## Finding the strain along [010] under uniaxial stress that gives MgZn3O4 (Amm2) a chosen volume per atom

Using SIESTA with PBEsol, we search for the strain along [010] under uniaxial stress at which MgZn3O4 (Amm2) reaches a volume per atom of 11.84 Å³, within 0.01 Å³. Calculations are available only at the following settings: -3.6, -2.4, -1.2 and 0 %.

At 0 %, the first calculation gives 11.87 Å³. The value so far is too high. Since stretching a crystal usually gives it more volume, the next setting should lie on the side this indicates, so we try -2.4 %. It gives 11.79 Å³. From a straight line through the two most recent results, the target lies at about -0.9 %. So the next run is at -1.2 %, the nearest available setting. It gives 11.84 Å³. The result lies within the tolerance, so no further runs are needed.

The runs described above are set out in the next table, in the same order in which they were carried out.

\begin{tabular}{lr}
\hline
strain (\%) & volume per atom (Å³) \\
\hline
0 & 11.87 \\
-2.4 & 11.79 \\
-1.2 & 11.84 \\
\hline
\end{tabular}